At which share of W replaced by Ta does the lattice parameter c of TiW7 (Cmmm) reach 17.9049 Å, within 0.0040 Å? This is determined here through PET-MAD-S 1.6 calculations in UPET. Calculations are available only at the following settings: 0, 3.57, 7.14 and 14.29 %.

Starting at 14.29 %, the value obtained is 17.9897 Å. An extreme setting was used for the first run, and the resulting value exceeded the target. The remaining settings all lie on one side of it. Of these, 7.14 % came next and gave 17.9425 Å.

A linear estimate from the last two results places the target near 1.4 %. At 0 %, the closest setting available, the value is 17.9070 Å. The target is thereby reached within the tolerance, which ends the search after a total of three runs.